### Target in-plane stress of Ba2ZrSnO6 (P4/mmm) and the corresponding biaxial strain in the (110) plane

For Ba2ZrSnO6 (P4/mmm), the biaxial strain in the (110) plane that brings the in-plane stress to 4.0 GPa within 0.8 GPa was sought through calculations with PBEsol in ABINIT 10.8.3. The settings available for the runs are limited to -2.4, -1.2, +1.2 and +2.4 %.

The search was begun at -1.2 %, where -4.3 GPa was obtained. Because more stretching needs more tensile stress, a value that is too low indicates on which side the next setting should lie. Accordingly, +1.2 % was tried, with a result of 3.8 GPa. With this, the target was reached to within the tolerance after two runs in total.